### Locating a prescribed bulk modulus within crystals that contain platinum

Target: a bulk modulus of 131 GPa, within 5 GPa. Candidates: 14 crystals that contain platinum. Method: LDA in VASP, one candidate per run.

Previous calculations provide the following volume per atom for the candidates.

| candidate | volume per atom (Å³) |
|---|---|
| FeNiPt2 (P4/mmm) | 12.9 |
| LiPt7 (Fm-3m) | 14.4 |
| TiPtGe (half-Heusler) | 17.0 |
| PtIrSi2 (Pmn2_1) | 14.3 |
| PtMoSi (half-Heusler) | 16.6 |
| InPt3 (Cu3Au type) | 15.7 |
| PtAs2 (C2/c) | 19.2 |
| Ba2Pt3O8 (R-3m) | 15.2 |
| HfPtSi (half-Heusler) | 18.1 |
| ScPtSb (half-Heusler) | 20.6 |
| Ti2NiPtGe2 (P-4m2) | 15.7 |
| ZrPtGe (half-Heusler) | 18.9 |
| FeNi2Pt (Pmmm) | 11.6 |
| ZnPt3 (Cu3Au type) | 14.3 |

Among crystals that contain platinum, a larger volume per atom has mostly gone with a lower bulk modulus in earlier results. The search uses this as a guide. Run 1: PtIrSi2, with a bulk modulus of 230 GPa. Since the value is above the target, the search moves to a larger volume per atom. ZrPtGe, at 18.9 Å³, yields 167 GPa. The result exceeds the target. Next comes ScPtSb, whose volume per atom is larger at 20.6 Å³. Result: 134 GPa. The crystal meets the criterion, so no further candidate is needed. Total: three runs.